Among 16 crystals of space group Pnma, a density of 7.8 g/cm³ (tolerance 0.3 g/cm³) is sought. Each candidate is calculated in turn with SevenNet-0 using SevenNet 0.13.0. The table below lists the mean atomic mass already known for each candidate.

```
candidate,mean atomic mass (u)
YScO3,36.4
LuInO3,67.6
HfSi,103.3
PtSi,111.6
MgGeO3,29.0
LiCdPO4,30.6
HfPdSi,104.3
SrHfO3,62.8
Ni2Si,48.5
AlPd2,79.9
Fe3C,44.9
TiSO5,22.8
Ni3B,46.7
MnB,32.9
CoRhAs,78.9
LiVAsO5,26.6
```

Earlier results for crystals of space group Pnma show that those with a higher mean atomic mass mostly have a higher density. This guides the choice.

1. First calculated: LiCdPO4, at 4.2 g/cm³.
2. The value is below the target, so LuInO3 comes next. Its mean atomic mass, 67.6 u, is higher, and its result is 8.6 g/cm³.
3. The straight line through the last two results reaches the target at a mean atomic mass of about 60.9 u, and SrHfO3 (62.8 u) is closest among those left. It gives 7.5 g/cm³.

The target value 7.8 g/cm³ is met by this crystal, and the search stops.